Finding the thickness of a film with (11-20) faces at which ZnS (P6_3mc) reaches a given band gap

The task is to find the thickness of a film with (11-20) faces for which the band gap of ZnS (P6_3mc) equals 2.628 eV, allowing 0.020 eV. Runs are done with LDA in CP2K 2026.2. All crystal structures had first been relaxed with PBEsol. We are restricted to 3.8, 5.7, 7.6 and 9.5 Å. Any other setting cannot be run.

The first calculation, at 9.5 Å, comes out at 2.468 eV.

A value below the target at the end of the range leaves only one direction open. The run with 7.6 Å comes next and gives 2.588 eV.

Moving on in the same direction to 5.7 Å, since the last step fell short, gives 2.639 eV.

That meets the target of 2.628 eV within tolerance. No further runs needed.

Each of the runs above appears in the following table, in chronological order.

\begin{tabular}{lr}
\hline
thickness (Å) & band gap (eV) \\
\hline
9.5 & 2.468 \\
7.6 & 2.588 \\
5.7 & 2.639 \\
\hline
\end{tabular}